# Searching germanium-doped crystals for a target change in volume per atom

Among 12 germanium-doped crystals, I want one whose change in volume per atom is 3.00 %, within 0.10 %. I run r2SCAN in the unnamed plane-wave code, one candidate after another. I start from the distances to the site's neighbours calculated earlier for each candidate.

```
candidate  crystal structure                      defect  mean distance to neighbours (Å)
Al2O3                   C2/m  Ge-doped, cell of 60 atoms                           1.8767
Ta2GaC              P6_3/mmc  Ge-doped, cell of 32 atoms                           2.9503
Mn2GaCo                F-43m  Ge-doped, cell of 32 atoms                           2.5435
AlGaInSb3                 Cm  Ge-doped, cell of 36 atoms                           2.5459
AlN                 wurtzite  Ge-doped, cell of 48 atoms                           2.2689
B                       R-3m  Ge-doped, cell of 48 atoms                           2.0079
Ga7InP8                I-4m2  Ge-doped, cell of 32 atoms                           2.4318
SiO2                    C2/c  Ge-doped, cell of 24 atoms                           1.7268
Sc2AlGaN4                I-4  Ge-doped, cell of 32 atoms                           1.8834
AlB2                  P6/mmm  Ge-doped, cell of 24 atoms                           2.4567
AlCuS2                 I-42d  Ge-doped, cell of 32 atoms                           2.4149
Pd                       fcc  Ge-doped, cell of 27 atoms                           2.7345
```

Among germanium-doped crystals, a larger distance to the site's neighbours has mostly gone with a smaller change in volume per atom in earlier results. This guides my choice.

First candidate: Ge-doped B. Result: 3.28 %.

The result is above the target, so the next pick has a larger distance to the site's neighbours. That is Ge-doped AlN, with 2.2689 Å, and it gives 3.81 %.

Against expectation, Ge-doped AlN ends up further from the target. Other things besides the distance to the site's neighbours matter. I carry on. With the result above the target, we turned to Ge-doped AlB2, whose distance to the site's neighbours of 2.4567 Å is larger. It yielded 2.98 %.

That is the crystal sought. I needed three runs to find it.